For Nb2MoO6 (P4_2/mnm), we vary the strain along [001] under uniaxial stress and calculate the volume per atom with PBEsol in Quantum ESPRESSO until it meets 11.319 Å³, within 0.008 Å³. We can run calculations only at -2.25, -1.5, -0.75 and 0 %.

The first run, at 0 %, gives 11.375 Å³.

The current result is too high, and stretching a crystal usually gives it more volume. The next run therefore uses −0.75 % and yields 11.339 Å³.

The last two runs, joined by a straight line, point to roughly −1.17 %. At −1.5 %, the nearest available setting, the result is 11.301 Å³.

Both neighbouring settings, −1.5 % and −0.75 %, miss the tolerance, although their results lie on either side of the target of 11.319 Å³. Of the two, −1.5 % is closer, with 11.301 Å³. A linear estimate puts the target at about −1.14 %.

The table below lists all runs described above in the order in which they were made.

| strain (%) | volume per atom (Å³) |
|---|---|
| 0 | 11.375 |
| −0.75 | 11.339 |
| −1.5 | 11.301 |